Aim: a crystal among 13 crystals of space group Pm with a mean nearest-neighbour distance of 2.182 Å, within 0.020 Å. Method: r2SCAN in the unnamed plane-wave code, one candidate at a time. I use the known mean atomic mass of each candidate, given in this table:

```
candidate    mean atomic mass (u)
Ge5SnN8                     42.42
GdY3Ga4O12                  44.74
HfSiSn2O8                   47.67
AlGa6InN8                   42.01
HfTi2SiO8                   35.86
WMoSn2O10                   48.37
HfTi2RuO8                   41.94
Zr2NbCN2                    52.56
HfSi4GeN8                   33.97
GaIn3Sb2AsP                 95.45
AlGa3SbAsP2                 61.85
HfSi7C8                     29.45
Si7GeC8                     22.83
```

Among crystals of space group Pm, a higher mean atomic mass has mostly gone with a larger mean nearest-neighbour distance in earlier results. I let this guide my choice.

I begin with HfSi4GeN8 and obtain a mean nearest-neighbour distance of 1.757 Å.

The last value is too low. I continue with AlGa3SbAsP2, whose mean atomic mass of 61.85 u is higher, and get 2.417 Å.

I estimate with a straight line through the last two results that the target lies at a mean atomic mass of about 51.92 u. The nearest remaining candidate, Zr2NbCN2 (52.56 u), gives 2.193 Å.

With this crystal the target is met, and I end the search after three runs.